### On the biaxial strain in the (0001) plane required for a specified strain normal to the plane in WSe2 (P6_3/mmc)

For WSe2 (P6_3/mmc), the biaxial strain in the (0001) plane is to be found at which the strain normal to the plane equals -0.125 % within 0.030 %. To this end, a series of calculations is performed in tblite 0.8.0 with GFN1-xTB. Runs were possible at -1, -0.5, +0.5 and +1 % only, and the discussion below is confined to these settings.

As a starting point, the calculation at +1 % gives -0.311 %.

At -0.5 %, the calculation gives 0.144 %. This setting was selected because the preceding value was too low and because a crystal that is stretched in a plane usually gets thinner across it.

Drawing a straight line through the two most recent results, the target would be met at approximately +0.39 %. The calculation is therefore made at +0.5 %, the nearest available setting, and gives -0.142 %.

With this result, the target of -0.125 % is met within the tolerance, and the search concludes after three runs.

The table that follows records each run in turn, from the first to the last.

| strain (%) | normal strain (%) |
|---|---|
| 1 | -0.311 |
| -0.5 | 0.144 |
| 0.5 | -0.142 |